## Locating a prescribed elastic constant C44 among crystals that contain indium

A search was undertaken among 12 crystals that contain indium for an elastic constant C44 of 73 GPa, within 4 GPa. Candidates are treated individually, with MACE-MPA-0+D3(BJ) in MACE 0.3.16. The formation energy of each candidate is known from earlier calculations and is listed below.

| candidate | formation energy (eV/atom) |
|---|---|
| In5SbAs4 (R3m) | -0.14 |
| Al3InO6 (R3) | -2.84 |
| Sc2GaInO6 (R3) | -2.82 |
| InSb (zinc blende) | -0.04 |
| YInCO (P6_3mc) | -1.21 |
| Sc2GaInSe6 (P-3m1) | -0.91 |
| Ga3In5S8 (P3m1) | -0.63 |
| ScZnInO4 (R3m) | -2.38 |
| AlIn7Te2Se3S3 (P3m1) | -0.48 |
| Y2Sc4InN7 (I4mm) | -1.67 |
| In5AsP4 (I-4m2) | -0.18 |
| In8Se7S (P3m1) | -0.51 |

The choice among the candidates draws on earlier results for crystals that contain indium, in which those with a higher formation energy mostly have a lower elastic constant C44. The search started from ScZnInO4, for which the calculated elastic constant C44 is 47 GPa. The last result is too low, so a crystal with a lower formation energy was taken next: Al3InO6, with a formation energy of -2.84 eV/atom. It gave 106 GPa. A straight line through the last two results places the target at a formation energy of about -2.58 eV/atom. Of the remaining candidates, Sc2GaInO6 comes nearest, at -2.82 eV/atom, and it gave 71 GPa. As this agrees with the target of 73 GPa, the crystal in question is the one sought, found after three runs.